Which of the films with (11-20) faces has the surface energy we want

Which of 11 films with (11-20) faces has a surface energy of 0.81 J/m², to within 0.06 J/m²? To find out, the surface energy is calculated for one candidate at a time with PET-OMat-S in UPET 0.3.1.

The table that follows sets out the mean nearest-neighbour distance for each candidate, taken from earlier calculations.

```
candidate	crystal structure	film	mean nearest-neighbour distance (Å)
ZnCdSeS(11-20)	R3m	4.0 Å	2.41
Ga2InAs2P(11-20)	P3m1	10.3 Å	2.47
Al4GaSb2As3(11-20)	R3m	8.4 Å	2.51
Si3C(11-20)	P3m1	3.4 Å	1.91
MgCdSeS(11-20)	P3m1	8.3 Å	2.48
Ga3AlN4(11-20)	P3m1	6.3 Å	1.87
Ti3NbAl2C2(11-20)	P3m1	4.6 Å	2.22
Sn2TeSe(11-20)	R-3m	8.7 Å	2.86
NaCrSe2(11-20)	R-3m	3.7 Å	2.55
InCuAgPd(11-20)	P3m1	4.6 Å	2.61
LaYO3(11-20)	P3m1	5.7 Å	2.21
```

For films with (11-20) faces, past results indicate that the mean nearest-neighbour distance and the surface energy tend to move in opposite directions. A larger mean nearest-neighbour distance therefore points to a lower surface energy, which informs the next choice.

1. Beginning with Ga3AlN4(11-20), we obtain a surface energy of 1.78 J/m².
2. The last result is too high. Going to a larger mean nearest-neighbour distance means Ti3NbAl2C2(11-20), with 2.22 Å, and its result is 2.37 J/m².
3. Here the rule of thumb fails: the value for Ti3NbAl2C2(11-20) moves away from the target, so the mean nearest-neighbour distance cannot be all that matters. The search carries on. To bring the value down, the next choice has a larger mean nearest-neighbour distance: Sn2TeSe(11-20), at 2.86 Å, giving 0.17 J/m².
4. A straight line through the last two results puts the target at a mean nearest-neighbour distance of about 2.67 Å. The nearest of the remaining candidates is InCuAgPd(11-20), at 2.61 Å, and it gives 0.81 J/m².

This crystal is the one the search set out to find.